# Tuning the mean nearest-neighbour distance of MnFeCo2 (P2/m) by means of the strain along [100] under uniaxial stress

This workflow searches for the strain along [100] under uniaxial stress that brings the mean nearest-neighbour distance of MnFeCo2 (P2/m) to 2.418 Å (tolerance 0.001 Å). Each run is an MEAM calculation in LAMMPS. No intermediate settings are available, as runs are limited to 0, +1, +2 and +3 %.

Starting at 0 % gives a value of 2.427 Å.

The first run used a setting at the end of the available range, and its result was too high. Only settings on one side therefore remain, and the next to try is +1 %, which gives 2.424 Å.

The last two runs, joined by a straight line, point to about +3.0 %. Running at the nearest available setting, +3 %, gives 2.418 Å.

That is within the tolerance of the target value, and no further runs are needed.